# Matching a set minimum optical phonon frequency for GaInAsP (R3m) by varying the biaxial strain in the (0001) plane

The aim is to find the biaxial strain in the (0001) plane at which the minimum optical phonon frequency of GaInAsP (R3m) reaches 32.24 cm⁻¹, to within 0.60 cm⁻¹. This is determined from calculations with GFN1-xTB in tblite. Runs can be carried out at -2.4, -1.2, 0, +1.2 and +2.4 %, and nowhere in between.

Starting at +1.2 %, the result is 37.69 cm⁻¹. Too high, but with only one point the direction is unclear. A second run at -1.2 % gives 33.59 cm⁻¹.

A straight line through the last two runs reaches the target at about -2.0 %. The nearest available setting is -2.4 %, which gives 30.69 cm⁻¹. The search stops here with no setting inside the tolerance. Between the neighbouring settings -2.4 % and -1.2 % the result passes 32.24 cm⁻¹, and a straight line through the two results reaches it at roughly -1.8 %. The closest actual result is that of -1.2 %, 33.59 cm⁻¹.